## Finding the biaxial strain in the (001) plane at which Cd2SeS (P-4m2) reaches a set density

For Cd2SeS (P-4m2) I look for the biaxial strain in the (001) plane that brings the density to 4.940 g/cm³, give or take 0.005 g/cm³, using PET-OMat-S in UPET. Runs are possible at 0, +1.5, +3 and +4.5 % only, so I have to work with those points.

Starting point: +4.5 %, giving 4.878 g/cm³. Stretching a crystal usually lowers its density. With the current value too low, that points me to +1.5 %, and the run there gives 4.943 g/cm³. That is within the tolerance, so I stop here after two runs.